The question is at which number of layers the electron affinity of BP (P6_3/mmc) reaches 5.3 eV, within 0.1 eV. Calculations with rev-vdW-DF2 in VASP answer it. Runs can be carried out at 1, 2, 3 and 5 layers and at no other settings.

At 1 layer, the first run gives 4.3 eV. The first run was made at a setting at one end of the range, and its value was too low, so only settings on one side remain. The next run therefore uses 3 layers, which gives 5.1 eV. The value moved toward the target without reaching it. The search continues in the same direction at 5 layers. It yields 5.3 eV. The result falls inside the tolerance. The search is complete.